To establish the share of Se replaced by Pd that gives InSe (R3m) a distance to the site's neighbours of 2.7027 Å (tolerance 0.0020 Å), a series of rev-vdW-DF2 calculations was performed with CP2K. Runs are available at 0, 7.14, 12.5 and 25 % and at no other settings.

We began at 25 %, which yielded 2.7365 Å. An extreme setting was used for the first run, and its value exceeded the target. The remaining candidates therefore all lay to one side of it. Moving to 7.14 % gave 2.6931 Å. The last two results, joined by a straight line, point to about 11.1 %. A calculation at the nearest available setting, 12.5 %, gave 2.7021 Å. With this value inside the tolerance, the search was concluded.